The candidates are 10 crystals that contain germanium, and the target is a minimum direct gap of 3.773 eV, within 0.100 eV. Calculations with optB88-vdW in SIESTA treat them one at a time. All structures were first relaxed with r2SCAN and then used for these calculations. The table gives the known mean atomic mass of every candidate.

| candidate | mean atomic mass (u) |
|---|---|
| Zr2SiGeO8 (I-4) | 34 |
| HfSi2GeO8 (P3) | 36 |
| GeO2 (P1) | 35 |
| SiGeSn2O8 (I-4) | 39 |
| ZrSi2GeO8 (P3) | 29 |
| Hf2TiGeO8 (Cm) | 50 |
| Si5GeN8 (I-4) | 23 |
| SiGe (zinc blende) | 50 |
| HfGe3O8 (P-42m) | 44 |
| HfGeO3 (cubic perovskite) | 60 |

Earlier results for crystals that contain germanium show that those with a higher mean atomic mass mostly have a smaller minimum direct gap, and this guides the choice of candidates.

Calculation starts with ZrSi2GeO8, whose minimum direct gap comes out at 4.830 eV. With the result above the target, the search moves to a higher mean atomic mass and takes SiGeSn2O8 (39 u), which gives 1.579 eV. From a linear estimate, the target should correspond to a mean atomic mass of about 32 u. Next is Zr2SiGeO8, whose mean atomic mass of 34 u is nearest to that, giving 4.173 eV. The last two results, taken along a straight line, suggest a mean atomic mass of roughly 35 u. Among the candidates left, GeO2 with 35 u is the closest match and gives 3.783 eV. This crystal is the one sought, which ends the search after four runs.